At what thickness of a film with (10-10) faces does the mean nearest-neighbour distance of Nb2GaC (P6_3/mmc) reach 2.279 Å, to within 0.002 Å? This question is addressed here by calculations with LDA in GPAW. The set of settings at which calculations were possible is limited to 5.4, 8, 10.7 and 13.4 Å.

Calculated at 10.7 Å, the value is 2.269 Å. This falls below the target. A second calculation, at 5.4 Å, is needed to determine the direction of change, and it gives 2.246 Å.

Since the value moved away from the target, the search turns to the other side, where a calculation at 13.4 Å gives 2.279 Å. The target is thus reached within the tolerance, and the search ends here.